Search for a target density among crystals that contain copper

This search aims to identify, among 9 crystals that contain copper, one whose density equals 4.2 g/cm³ within 0.3 g/cm³. The density of each candidate is computed individually with PET-OMAD-S in UPET 0.3.1.

For all candidates, the mean atomic mass is available beforehand, as listed below.

| candidate | structure | mean atomic mass (u) |
|---|---|---|
| Al3Cu | I4/mmm | 36.12 |
| Ga4Cu2P2Se3S | C2 | 61.41 |
| NbCu3S4 | P-43m | 51.47 |
| Cu2Pt | cubic Laves | 107.39 |
| Ga4Cu2AsPSe4 | C222 | 68.98 |
| CdCuAg | Imma | 94.61 |
| Zr2CuOs | P4/mmm | 109.06 |
| LaCu | CsCl type | 101.23 |
| Al3Cu3Ir2 | P-6m2 | 82.00 |

For crystals that contain copper, the density is mostly higher where the mean atomic mass is higher, according to earlier results. This relation informs the selection.

1. For Al3Cu3Ir2, the first candidate, the result is 9.5 g/cm³.
2. To bring the result down, a candidate with a lower mean atomic mass is needed. The next calculation is for Al3Cu, with a mean atomic mass of 36.12 u, and gives 4.1 g/cm³.

The result matches the target of 4.2 g/cm³ within the tolerance, so this crystal is the one sought, found after two runs.